## Determination of the biaxial strain in the (0001) plane that yields a prescribed band gap in Li2TaNbO6 (R-3)

Calculations with PBE0@PBE in GPAW 26.7.0 are used to find the biaxial strain in the (0001) plane for which Li2TaNbO6 (R-3) attains a band gap of 5.237 eV, to within 0.010 eV. Prior to these calculations, the structures were relaxed with PBEsol. The settings considered here are restricted to 0, +1.5, +3 and +4.5 %.

A first calculation at 0 % gives 5.493 eV. The first calculation used the setting at one end of the range and gave a value above the target. The search was accordingly restricted to the remaining side, where +3 % yielded 5.369 eV.

The change was in the correct direction but insufficient. A run further on, at +4.5 %, yields 5.233 eV. The result is therefore sufficiently close to the target of 5.237 eV, and no further runs were needed.

The calculations are summarised below in the order of their execution.

```
strain (%),band gap (eV)
0,5.493
3,5.369
4.5,5.233
```